### Locating the strain along [110] under uniaxial stress at which InP (zinc blende) attains a required volume per atom

To identify the strain along [110] under uniaxial stress giving a volume per atom of 26.689 Å³ (tolerance 0.010 Å³) for InP (zinc blende), we performed PBE calculations in SIESTA 5.4.2 at several settings. Runs are available at -1.5, -1, -0.5 and 0 % and at no other settings.

The first run, at -1.5 %, gives 26.622 Å³. Given that stretching a crystal usually gives it more volume, and that the value found so far is too low, the search continues at -0.5 %. The result there is 26.753 Å³. The last two values, joined by a straight line, point to about -0.99 %. Since -1 % is the closest available setting, it was used next and gives 26.688 Å³. With the target of 26.689 Å³ now matched within the tolerance, the search ends after three runs.